Calculations with PET-MAD-S 1.6 in UPET are used to identify which of 12 crystals of space group R-3m has a shear modulus of 39.96 GPa, within 6.00 GPa. The candidates are treated one at a time. Values of the mean nearest-neighbour distance, known from earlier calculations, are tabulated below for all candidates.

```
candidate   mean nearest-neighbour distance (Å)
Sn2SeS                                     2.95
Mg3ZnSe4                                   2.71
TaV2B6                                     1.93
Hf3Si3N8                                   1.88
SnPb6Se7                                   3.08
TiVGe2                                     2.51
HgPbTe2                                    3.14
SrCdF4                                     2.35
RbYS2                                      2.91
Ca4Li2ZnCd                                 3.26
ZrV3C4                                     2.13
Hf2GaC                                     2.43
```

Among crystals of space group R-3m, a larger mean nearest-neighbour distance has mostly gone with a lower shear modulus in earlier results, and the search makes use of this. A first calculation for Hf3Si3N8 yields 159.17 GPa. The result lies above the target. Moving to a larger mean nearest-neighbour distance, the next candidate is Mg3ZnSe4, at 2.71 Å, and it gives 36.98 GPa. The search is complete, since this crystal meets the target, 39.96 GPa.